At which pressure does the volume per atom of SnO2 (P4_2/nmc) reach 11.96 Å³, within 0.02 Å³? Calculations with PBE in the unnamed code are used to answer this question. Calculations are available only at the following settings: -2, -1, 0, 0.3, 0.7, 1.5, 3, 5, 7.5 and 10 GPa.

At 3 GPa, the starting point, the calculation returns 11.64 Å³. It is well established that pressure lowers the volume per atom. As the current result was too low, the setting 0.7 GPa was the sensible next choice, and it returned 11.84 Å³. A straight line through the previous two results meets the target at approximately -0.68 GPa. Running at the nearest available setting, -1 GPa, gives 12.00 Å³. The target lies between the results at -1 GPa and 0.7 GPa, so the next run is at 0.3 GPa, between the two. It gives 11.88 Å³. With the target enclosed by the runs at -1 GPa and 0.3 GPa, the search continues at 0 GPa and obtains 11.90 Å³. This search finds no suitable setting. The results for the neighbouring settings -1 GPa and 0 GPa enclose 11.96 Å³, though neither comes within the tolerance. The nearer result belongs to -1 GPa, at 12.00 Å³, and a linear interpolation between the pair meets the target at about -0.60 GPa.